The task is to find the share of K replaced by Cs at which KCl (rock salt) has a mean nearest-neighbour distance of 3.39 Å, to within 0.02 Å. The calculations use PBE in Quantum ESPRESSO 7.5. Only 0, 25, 50, 75 and 100 % can be chosen as settings for a run.

At 0 %, the starting point, the result is 3.18 Å. The first run used a setting at one end of the range, and its value came out too low. That leaves only settings on one side, so the next run uses 25 %, which gives 3.30 Å. Fitting a straight line through the last two results gives about 44 %. The next run is at 50 %, as close as we can get, and it gives 3.39 Å. This matches the target of 3.39 Å within the tolerance, so the search stops after three runs.

Here are the runs from this section once more, in the order in which they were done.

| share replaced (%) | mean nearest-neighbour distance (Å) |
|---|---|
| 0 | 3.18 |
| 25 | 3.30 |
| 50 | 3.39 |